# Identifying a crystal of specified work function among films that contain silicon

This search examines 9 films that contain silicon for a work function of 4.08 eV, with a tolerance of 0.04 eV. Each candidate is calculated individually with PBEsol, using the unnamed code.

For each candidate, the mean nearest-neighbour distance is available from earlier calculations. The values are as follows.

| candidate | crystal structure | film | mean nearest-neighbour distance (Å) |
|---|---|---|---|
| CoCuSi2(010) | Pmc2_1 | 16.9 Å | 2.28 |
| Pt2SiGe(001) | P2_1 | 10.9 Å | 2.41 |
| Si4GeC(11-20) | P3m1 | 7.2 Å | 2.11 |
| Zr2SiGe(010) | Pmn2_1 | 14.0 Å | 2.61 |
| TiSi2(001) | Fddd | 4.3 Å | 2.47 |
| ScVSi4(110) | F222 | 4.1 Å | 2.51 |
| NiPdSi2(010) | Pmn2_1 | 10.7 Å | 2.33 |
| W2SiGe(11-20) | P-6m2 | 4.7 Å | 2.47 |
| WSi2(11-20) | P6_222 | 5.3 Å | 2.52 |

Since earlier results for films that contain silicon show a smaller work function mostly where the mean nearest-neighbour distance is larger, the candidates are chosen with this in view.

1. The search begins with Si4GeC(11-20), which gives 4.77 eV.
2. The value is above the target. A larger mean nearest-neighbour distance is therefore sought, and CoCuSi2(010) (2.28 Å) is calculated next, giving 4.07 eV.

Accordingly, this is the crystal sought, and the search is concluded.